This search looked for a surface energy of 1.389 J/m², within 0.030 J/m², among 11 films with (11-20) faces that contain silver. The surface energy was computed candidate by candidate with EAM in LAMMPS. The mean nearest-neighbour distance of each candidate was known from earlier calculations and is listed below.

```
candidate	crystal structure	film	mean nearest-neighbour distance (Å)
AgAu2(11-20)	P-3m1	4.3 Å	2.69
AgW2(11-20)	CdI2 type	6.9 Å	2.72
Al2NiAg(11-20)	R3m	8.6 Å	2.62
CoCuAg(11-20)	P3m1	6.6 Å	2.51
Cu3AgPt(11-20)	R3m	6.8 Å	2.54
AgAu(11-20)	WC type	4.3 Å	2.70
Ag3Au(11-20)	R-3m	5.8 Å	2.76
Al3Ag(11-20)	P-6m2	7.2 Å	2.76
AlCuAg(11-20)	R3m	4.3 Å	2.60
Ag3Pd(11-20)	P-6m2	8.5 Å	2.74
Cu2Ag(11-20)	P-3m1	5.4 Å	2.54
```

The choice of candidates followed a trend seen in earlier results for films with (11-20) faces that contain silver: where the mean nearest-neighbour distance was larger, the surface energy was mostly lower.

First, AlCuAg(11-20) was calculated. Its surface energy came out as 1.334 J/m². Too low. A smaller mean nearest-neighbour distance was sought, and Cu2Ag(11-20), at 2.54 Å, gave 1.356 J/m². Below target, so the search moved to a smaller mean nearest-neighbour distance: CoCuAg(11-20) (2.51 Å) gave 1.397 J/m². This crystal met the target, so the search stopped here.